Using ABINIT with PBEsol, effective hole mass is calculated candidate by candidate to find which of 13 crystals of space group P-43m reaches 0.50 mₑ within 0.05 mₑ.

Previously calculated values of the minimum direct gap for all candidates are collected in the table that follows.

| candidate | minimum direct gap (eV) |
|---|---|
| SiSn3C4 | 1.71 |
| ScAl3N4 | 3.63 |
| Si5Sn3 | 0.53 |
| Al4SbAs3 | 0.64 |
| AlB3As4 | 0.77 |
| Ti3SiC4 | 0.62 |
| Be4TeSe3 | 1.85 |
| InB3N4 | 3.37 |
| MgZn3O4 | 1.31 |
| YAl3N4 | 3.14 |
| Mg4TeSe3 | 2.01 |
| Al4AsP3 | 1.15 |
| Hf4CoIr3Sb4 | 1.20 |

For crystals of space group P-43m, earlier results show that a larger minimum direct gap mostly goes with a larger effective hole mass. This trend guides the choice of the next candidate.

1. We begin with InB3N4, obtaining 1.01 mₑ.
2. Next is Mg4TeSe3, whose minimum direct gap of 2.01 eV is smaller. Its result is 0.46 mₑ.

Matching the target of 0.50 mₑ, this crystal is the one sought, found after two runs.